Among 12 crystals that contain silicon, we want one with a minimum direct gap of 6.334 eV, accepting a deviation of up to 0.200 eV. The candidates are run one by one with PBE in VASP 6.6.1. We did not relax the structures with the same method. They had been relaxed with r2SCAN before these calculations.

Below is the mean atomic mass of each candidate, which is available before any of the new calculations.

```
candidate   structure  mean atomic mass (u)
Si2GeO6          C222                  25.0
SiGe            P-6m2                  50.4
Si3Ge5             Pm                  55.9
SiC                Cm                  20.0
Zr3SiO8          Pmmm                  35.8
LuScSi2O7          C2                  35.3
SiSn             P3m1                  73.4
SiO2           P3_221                  20.0
Si3Ge2Sn         P3m1                  58.0
LaTaSiGeO8      I-4m2                  45.7
Si2Ge3Sn        I-4m2                  65.5
Zn4SiSnO8         I-4                  38.3
```

For crystals that contain silicon, previous results suggest that the mean atomic mass and the minimum direct gap tend to move in opposite directions: a higher mean atomic mass mostly means a smaller minimum direct gap. The search makes use of this. A first run for Si3Ge2Sn yields 0.221 eV. That is too low, so the next candidate should have a lower mean atomic mass. We chose SiO2, whose mean atomic mass is 20.0 u, and it gives 6.224 eV. That matches the target of 6.334 eV within the tolerance, and the search ends after two runs.